Goal for ZrHf2S6 (single layer): find the biaxial strain in its plane that gives a mean nearest-neighbour distance of 2.539 Å, to within 0.001 Å. Runs are done in VASP at the PBEsol level. The available settings are -0.75, 0, +0.75 and +1.5 %, and no others can be run.

At 0 % the result is 2.528 Å.

Stretching a crystal usually moves its atoms apart. With the value too low, that points to +1.5 % as the next setting. Result: 2.539 Å. That is within the tolerance of the target, so the search stops here.